For CdCu2SnTe4 (I-42m), we search for the pressure that gives a density of 6.096 g/cm³ within 0.009 g/cm³. The runs use PET-OMAD-S in UPET. Calculations are available only at 0, 0.5, 1 and 1.5 GPa.

At 1 GPa, the result is 6.215 g/cm³. Because pressure raises the density, a result that is too high points to 0 GPa. That setting gives 6.094 g/cm³. It matches the target of 6.096 g/cm³ within the tolerance. No further runs are needed. Interpolated, the setting for exactly 6.096 g/cm³ is about 0.017 GPa.